We sought the biaxial strain in the (0001) plane at which the in-plane stress of ZrSnO3 (R3m) reaches −2.8 GPa, within 0.3 GPa, using r2SCAN calculations in the unnamed code. The accessible settings are restricted to -1, -0.5, +0.5 and +1 %.

The starting point was +0.5 %, which gave 1.4 GPa. So far the result is too high. It is known that more stretching needs more tensile stress. The search therefore moves to −0.5 %. There the value is −1.4 GPa. The last two runs define a straight line that meets the target at roughly −1.00 %. The nearest setting we could use was −1 %, and it gave −2.9 GPa. This meets the tolerance. In total, the search required three runs.